# Strain along [100] under uniaxial stress as a means of setting the volume per atom of SnPb2SeS2 (I4mm)

The question addressed here is what strain along [100] under uniaxial stress gives SnPb2SeS2 (I4mm) a volume per atom of 26.01 Å³, allowing a deviation of 0.01 Å³. It is answered by calculations with PBEsol in VASP 6.6.1. The setting may take the values 0, +0.5, +1 and +1.5 % and no others.

The first run, at +1 %, gives 26.07 Å³. So far the value is too high. It is known that stretching a crystal usually gives it more volume. The search therefore continues with +0.5 %, and the result is 26.03 Å³. The previous step approached the target without reaching it. A run further along, at 0 %, gives 25.98 Å³. The target of 26.01 Å³ lies between the results for 0 % and +0.5 %, which are neighbouring settings, but neither result falls within the tolerance. The closer of the two is +0.5 %, with 26.03 Å³. Linear interpolation between the two results places the target at about +0.30 %.